The question here is at which biaxial strain in the (110) plane the density of InCuSe2 (I-42d) reaches 5.414 g/cm³, within 0.005 g/cm³. It is answered with PBE calculations in VASP. Calculations for this entry are available only at -0.5, 0, +0.5 and +1 %.

At 0 %, the starting point, the calculation yields 5.481 g/cm³. So far the result is too high. It is known that stretching a crystal usually lowers its density, so +1 % is the natural next step, and it gives 5.417 g/cm³. This meets the target of 5.414 g/cm³ within the tolerance, and the search is complete.